### Which biaxial strain in the (001) plane gives Si2GeN4 (P2_1/m) the desired minimum direct gap

We seek the biaxial strain in the (001) plane that brings the minimum direct gap of Si2GeN4 (P2_1/m) to 4.878 eV. The tolerance is 0.010 eV. Calculations use mBJ in VASP. All geometries had been optimized with PBE before this work. Calculations are available only at -1.6, -0.8, 0, +0.8 and +1.6 %.

We start at -1.6 %. This gives 4.965 eV. The search began at an end of the available settings. That result exceeds the target. The next candidate is 0 %, on the only side left. It yields 4.873 eV. The target is reached at 0 %, with 4.873 eV. In total, we made two runs.